### Candidates from crystals of three elements for a required band gap

Candidates: 14 crystals of three elements. Wanted: a band gap of 3.016 eV, allowing 0.200 eV. Each is calculated in turn with PBE in VASP 6.6.1. The crystal structures used here come from relaxations done with r2SCAN.

The mean atomic mass of each candidate is already known:

```
candidate         structure  mean atomic mass (u)
Y3NbO7                 Cmcm                 42.87
SnSiO4                 P2_1                 35.13
YScO3      cubic perovskite                 36.37
BaAu2O4              I4_1/a                 85.04
Na3YCl6              P2_1/c                 37.06
Ta3W3C5                  Cm                104.95
Si3Ge2Sn               P3m1                 58.04
Mo2Pb3O7             I4/mmm                 77.12
ZrTi3Si4                 Pm                 43.40
K2TiF6                P-3m1                 26.67
AlGa4As5               Imm2                 68.05
HfWN2                 P-6m2                 97.59
CuPtTe2              P4/mmm                128.46
SrPd2As2             I4/mmm                 90.06
```

Guide for the search: among crystals of three elements, the mean atomic mass and the band gap have mostly moved in opposite directions in earlier results, a higher mean atomic mass going with a smaller band gap. For ZrTi3Si4, taken first, the calculated band gap is 0.000 eV. Too low, so next a crystal with a lower mean atomic mass: K2TiF6 (mean atomic mass 26.67 u), which gives 4.894 eV. A straight line through the last two results puts the target at a mean atomic mass of about 33.09 u. Nearest of those left is SnSiO4, at 35.13 u, and it gives 3.185 eV. Match found: this is the crystal that was looked for. Search closed.